This section looks for a minimum optical phonon frequency of 37.72 cm⁻¹, to within 2.00 cm⁻¹, among 10 crystals that contain cadmium. The minimum optical phonon frequency of each candidate is computed separately with LDA in CP2K. For all candidates, the mean atomic mass is known in advance:

```
candidate            mean atomic mass (u)
Cs2CdSnCl6 (P4/mmm)                  71.0
Cd2SeS (P3m1)                        84.0
CdSn3O4 (Amm2)                       66.6
ZnCdO2 (P-4m2)                       52.4
CdSiAs2 (I-42d)                      72.6
Cd3SiTe (Pmmm)                       98.6
ZnCdSe2 (P-4m2)                      83.9
CdSiS2 (P-6m2)                       51.2
Cd3HgSe4 (P-43m)                    106.7
CdSiAs2 (P3m1)                       72.6
```

Earlier results for crystals that contain cadmium show that those with a higher mean atomic mass mostly have a lower minimum optical phonon frequency. This trend guides the choice of candidates.

1. The search begins with ZnCdO2. Its minimum optical phonon frequency is 93.52 cm⁻¹.
2. Above the target, the search moves to a higher mean atomic mass and takes Cd3SiTe (98.6 u). This gives 15.44 cm⁻¹.
3. From a straight line through the two latest results, the target corresponds to a mean atomic mass of roughly 85.4 u. Among the remaining crystals, Cd2SeS (84.0 u) is closest. Its result is 36.49 cm⁻¹.

The crystal matches the target value 37.72 cm⁻¹ within the tolerance, which ends the search.